# Searching among films that contain indium for a particular minimum direct gap

The task: find among 11 films that contain indium one whose minimum direct gap is 1.7 eV, within 0.1 eV. I worked through the candidates one at a time with LDA in VASP 6.6.1.

Earlier calculations already give the mean nearest-neighbour distance of each candidate, and I have collected them in the table below.

```
candidate         crystal structure                     film  mean nearest-neighbour distance (Å)
In2SbAs(110)                      –   9 Å, As at the surface                                2.677
ScInO3(11-20)                   R3c                    5.4 Å                                2.025
AlInSbP(11-20)                  R3m                    4.2 Å                                2.438
Sc2InN3(11-20)                 P3m1                    3.4 Å                                1.986
Ga3InO6(100)                      –  12 Å, In at the surface                                1.863
InAs(110)               zinc blende                   10.7 Å                                2.601
AlIn2As2P(010)                   Cm                    4.1 Å                                2.403
In2Si2O7(110)                  C2/m                   10.3 Å                                1.716
ScIn3Te2S2(100)                   –    8 Å, S at the surface                                2.741
ScIn3Te2Se2(100)                  –   8 Å, Se at the surface                                2.809
ScInCu2O4(010)                 C2/m                    8.1 Å                                1.863
```

Earlier results for films that contain indium show that those with a larger mean nearest-neighbour distance mostly have a smaller minimum direct gap, and I used this to guide my choice. The first candidate is In2SbAs(110), and its minimum direct gap comes out as 0.6 eV. Falling short of the target, I turned to a crystal with a smaller mean nearest-neighbour distance, ScInO3(11-20) at 2.025 Å. It gives 2.2 eV. The value is too high, so the next candidate has a larger mean nearest-neighbour distance: AlIn2As2P(010), at 2.403 Å, giving 1.7 eV. So this is the crystal the search was meant to find.